# Setting the mean nearest-neighbour distance of Hg5TeSeS3 (R3m) by varying the biaxial strain in the (0001) plane

Calculations with Stillinger-Weber in LAMMPS are used to find the biaxial strain in the (0001) plane at which Hg5TeSeS3 (R3m) has a mean nearest-neighbour distance of 2.553 Å, to within 0.001 Å. No settings other than -4.5, -3, -1.5 and 0 % were considered in the runs.

Starting at 0 %, a value of 2.576 Å is obtained. So far the value is too high. -3 % is tried next, since stretching a crystal usually moves its atoms apart. It gives 2.564 Å.

The target is estimated at about -5.8 % by a straight line through the last two points. A run at -4.5 %, the nearest available setting, gives 2.554 Å. The target is thus met within the tolerance after three runs.